Task: among 15 films with (010) faces, identify one whose net spin moment per atom is 0.72 μB to within 0.07 μB. The net spin moment per atom is obtained with PBEsol calculations in the unnamed plane-wave code, one crystal at a time.

Earlier calculations give the density of states near the Fermi level of each candidate, listed below.

```
candidate        crystal structure                     film  DOS within 0.2 eV of the Fermi level (states/eV per atom)
Fe3CoNiPd(010)                  Cm                    7.2 Å                                                        1.0
FeNi3B4(010)                  Amm2                    5.7 Å                                                        0.5
Al6CoNiRu4(010)               Cmmm                   12.4 Å                                                        0.7
CoPtGe2(010)                     –   7 Å, Co at the surface                                                        0.7
TiRuO4(010)                      –   13 Å, O at the surface                                                        0.6
Al5FeCu4(010)                 C2/m                    4.0 Å                                                        0.6
CoCuAg2(010)                  C2/m                    8.0 Å                                                        0.8
Fe5CoNi2(010)                 Cmm2                    5.8 Å                                                        1.0
MnW(010)                      Cmm2                    8.5 Å                                                        1.1
NiCu2Pt(010)                    Cm                    7.9 Å                                                        1.0
GdY5(010)                     Amm2                    3.6 Å                                                        2.9
FeNiB(010)                    Ima2                    7.5 Å                                                        0.8
Mn2CoNiP2(010)              P2_1/m                    6.8 Å                                                        0.7
MnCrAs2(010)                     –  12 Å, Cr at the surface                                                        0.7
MnFeP2(010)                 Pmn2_1                   15.5 Å                                                        0.7
```

For films with (010) faces, earlier results show the net spin moment per atom is mostly larger where the density of states near the Fermi level is higher. That points the way.

The calculation for CoCuAg2(010), taken first, gives 0.41 μB. Since the value falls short of the target, we choose a higher density of states near the Fermi level: MnW(010) (1.1 states/eV per atom), which gives 0.69 μB. This is the crystal we were looking for, so the search ends here.